## Searching among crystals of space group Pmm2 for a given transverse speed of sound

Worked exercise: from a list of 13 crystals of space group Pmm2, identify one with a transverse speed of sound of 2.312 km/s, give or take 0.080 km/s. The calculations use MACE-MPA-0 in MACE and are done one by one.

We begin with the mean nearest-neighbour distance of each candidate, known from previous calculations and set out below.

<table>
<tr><th>candidate</th><th>mean nearest-neighbour distance (Å)</th></tr>
<tr><td>ZrPtSiGe</td><td>2.608</td></tr>
<tr><td>PdPtS2</td><td>2.339</td></tr>
<tr><td>Cu2AgSn</td><td>2.759</td></tr>
<tr><td>Mn2FeCo3Ni6</td><td>2.497</td></tr>
<tr><td>Ca2Ag2SbAs</td><td>2.819</td></tr>
<tr><td>Zr2Pt2Si3Ge</td><td>2.581</td></tr>
<tr><td>Hf2SN</td><td>2.409</td></tr>
<tr><td>NiCu2Ag3Sn2</td><td>2.730</td></tr>
<tr><td>NbCrW2C4</td><td>2.156</td></tr>
<tr><td>CaCdAsI</td><td>2.770</td></tr>
<tr><td>KLaHf2O6</td><td>2.192</td></tr>
<tr><td>ZrTi2VSi8</td><td>2.503</td></tr>
<tr><td>MgZnHg2Te4</td><td>2.800</td></tr>
</table>

Previous results for crystals of space group Pmm2 suggest that a larger mean nearest-neighbour distance generally accompanies a lower transverse speed of sound. The choice of candidate is guided by this. Starting with Zr2Pt2Si3Ge, the calculation gives 2.537 km/s. The result is above the target. The next candidate should have a larger mean nearest-neighbour distance, and ZrPtSiGe, at 2.608 Å, gives 2.398 km/s. That is too high, so we turn to a crystal with a larger mean nearest-neighbour distance: NiCu2Ag3Sn2, whose mean nearest-neighbour distance is 2.730 Å. It gives 1.595 km/s. The search closes without a result. Both the rule used to choose candidates and the values computed so far point to a mean nearest-neighbour distance in the interval from 2.608 Å to 2.730 Å, and no candidate left untested lies in it. Of the crystals examined, ZrPtSiGe came closest, at 2.398 km/s.